### Sb2Te3 (R-3m): setting the uniaxial stress by strain along [1-100] under uniaxial stress

For Sb2Te3 (R-3m), the question is which strain along [1-100] under uniaxial stress gives a uniaxial stress of -0.9 GPa, to within 0.1 GPa. It is answered with SCAN+rVV10 calculations in VASP. The choice of setting is confined to -1.6, -0.8, +0.8 and +1.6 %.

Starting at +1.6 % gives 0.8 GPa.

Current value: too high. As more stretching needs more tensile stress, the search turns to +0.8 %, which returns 0.4 GPa.

A linear estimate from the last two runs puts the target near -1.80 %. The closest setting available, -1.6 %, gives -0.9 GPa.

That is close enough to -0.9 GPa, and the search finishes here.